The pressure at which the mean nearest-neighbour distance of Ba2ZrTiO6 (Pmm2) reaches 2.133 Å, within 0.001 Å, is determined from calculations with PBE in the unnamed plane-wave code. Runs can be carried out at 0, 3, 6, 9 and 12 GPa and at no other settings.

Starting at 0 GPa, the calculation yields 2.150 Å. Because pressure usually brings the atoms closer together, and the current value is too high, the search was moved to 6 GPa. There, 2.134 Å was obtained. This result meets the target within the tolerance. The search was accordingly concluded, two runs having been made in all.